Among 10 crystals that contain magnesium, we look for a maximum zone-centre phonon frequency without LO shift of 629.4 cm⁻¹ with a tolerance of 20.0 cm⁻¹. The maximum zone-centre phonon frequency without LO shift of each candidate is calculated with LDA in CP2K 2026.2, one at a time. The table below lists the volume per atom for each candidate. These values come from earlier calculations.

| candidate | structure | volume per atom (Å³) |
|---|---|---|
| MgCd2SeS2 | P3m1 | 24.742 |
| MgPb3O4 | P4/mmm | 15.858 |
| MgGeO3 | P4mm | 10.856 |
| MgZn2S3 | P3m1 | 19.855 |
| MgCdSeS | R3m | 25.040 |
| MgSiN2 | R3m | 10.677 |
| MgZnTe2 | R3m | 30.054 |
| MgHgS2 | R3m | 23.568 |
| Mg3ZnF8 | Pmmm | 10.853 |
| MgTe | rock salt | 25.875 |

To decide which candidate to try, we use what is known about crystals that contain magnesium. Earlier results show that those with a larger volume per atom mostly have a lower maximum zone-centre phonon frequency without LO shift.

Starting with MgCdSeS, we obtain 345.6 cm⁻¹.

To raise the result, we choose a smaller volume per atom. The candidate MgPb3O4 (15.858 Å³) gives 586.0 cm⁻¹.

The result is below the target. The next choice is a crystal with a smaller volume per atom: MgGeO3, at 10.856 Å³. It gives 758.4 cm⁻¹.

The search stops after three runs without a result. According to the results so far and the guiding rule, the volume per atom of the wanted crystal should lie between 10.856 Å³ and 15.858 Å³. No candidate left untried lies within this interval. The closest value came from MgPb3O4: 586.0 cm⁻¹.